## Finding the strain along [010] under uniaxial stress that gives Ti3PtSi4 (Pm) a chosen mean nearest-neighbour distance

The aim is to find the strain along [010] under uniaxial stress at which Ti3PtSi4 (Pm) has a mean nearest-neighbour distance of 2.490 Å, within 0.001 Å. The runs were made with PBE in VASP. Calculations can be run only at the settings 0, +0.5, +1 and +1.5 %, so the answer has to be taken from among these values.

The result of the first run, at +0.5 %, is 2.483 Å. It is known that stretching a crystal usually moves its atoms apart. As the value obtained so far is too low, the search moves to +1.5 %, and the result there is 2.490 Å. The target, 2.490 Å, is reached within the tolerance, so the search ends.